A formation energy of −0.80 eV/atom, within 0.05 eV/atom, is the target for a search among 12 crystals that contain niobium. The calculations use PET-OMat-S in UPET, one candidate after another. Each candidate's mean nearest-neighbour distance, as found in earlier calculations, appears in the table below.

```
candidate            mean nearest-neighbour distance (Å)
NbMoN2 (P6_3/mmc)                                 2.2128
Ta3Nb3P4N2 (P1)                                   2.3954
Zr2NbCN2 (I4mm)                                   2.2476
ZrNbMoC2 (R3m)                                    2.2039
TaNb3 (Fm-3m)                                     2.8748
TaNbMo2 (C2/m)                                    2.7741
HfTi2Nb2C2N3 (Imm2)                               2.1872
NbRuB (P-62m)                                     2.3675
Nb4Te3 (R-3m)                                     2.8414
Nb3ZnNi (I4mm)                                    2.7218
TiNbN2 (I4_1/amd)                                 2.1302
NbAlW (P-6m2)                                     2.6965
```

The search is guided by a trend seen in earlier results for crystals that contain niobium: where the mean nearest-neighbour distance is larger, the formation energy is mostly higher as well.

For the first candidate, TaNbMo2, the formation energy comes out as −0.08 eV/atom. The result is too high. A crystal with a smaller mean nearest-neighbour distance follows, Ta3Nb3P4N2 at 2.3954 Å, and gives −0.74 eV/atom. A straight line through the last two results puts the target at a mean nearest-neighbour distance of about 2.3610 Å. Of the crystals left, NbRuB comes nearest (2.3675 Å) and gives −0.50 eV/atom. Against the rule of thumb, NbRuB moved the result away from the target. The mean nearest-neighbour distance alone does not decide the outcome. To lower the result, a crystal with a smaller mean nearest-neighbour distance is taken: NbMoN2 (2.2128 Å). Its result is −0.79 eV/atom. Its result meets the target of −0.80 eV/atom within the tolerance, and the search among the crystals ends.